The target is an ionisation energy of 5.400 eV for AlInSbP (R3m), within 0.020 eV. The setting to vary is thickness of a film with (11-20) faces. Each run uses HSE06@PBE in GPAW 26.7.0. The geometries were not relaxed in this step. They had been relaxed with r2SCAN before. The settings at which a calculation may be performed are restricted to 4.3, 6.4, 8.5 and 10.7 Å.

At 6.4 Å, the first run yields 5.433 eV. This is too high. One run does not show which way to go. So the second run is at 10.7 Å. It gives 5.329 eV. The target lies between the results at 6.4 Å and 10.7 Å. So the next run is at 8.5 Å, between them. It gives 5.391 eV. This meets the target. The setting is 8.5 Å, and the value is 5.391 eV.